Protocol: setting the mean nearest-neighbour distance of PdPb2 (I4/mcm) through the thickness of a film with (101) faces

The aim of this experiment is to find the thickness of a film with (101) faces at which PdPb2 (I4/mcm) has a mean nearest-neighbour distance of 2.840 Å, with a tolerance of 0.003 Å. The runs use PBEsol in VASP. The possible settings for a run are limited to 4.4, 6.7, 8.9 and 11.1 Å, so the answer has to be found among these values.

At 6.7 Å, the starting point, the calculation gives 2.794 Å. A second run at 8.9 Å is needed, as the value is too low and one point alone cannot show which way to go. It yields 2.831 Å. The change was in the right sense but too small. A run further along, at 11.1 Å, returns 2.840 Å. This meets the target of 2.840 Å: at 11.1 Å the value is 2.840 Å. The search took three runs.